The question here is at which biaxial strain in the (001) plane the volume per atom of AlNi2Cu3 (Pm) reaches 12.680 Å³, within 0.050 Å³, and calculations with EAM in LAMMPS are used to answer it. The calculations, however, can be carried out only at the settings -2.4, -1.2, 0, +1.2 and +2.4 %, and the answer must therefore be sought among these values.

The search opens with a run at 0 %, which gives 12.255 Å³. It is known that stretching a crystal usually gives it more volume. With the current value too low, this fixes the side on which the search must continue, and the run with +1.2 % returned 12.474 Å³.

A linear estimate from the last two results places the target at about +2.3 %, so the next run is made at +2.4 %, the closest setting available, and gives 12.677 Å³. With this value inside the tolerance, the search comes to an end.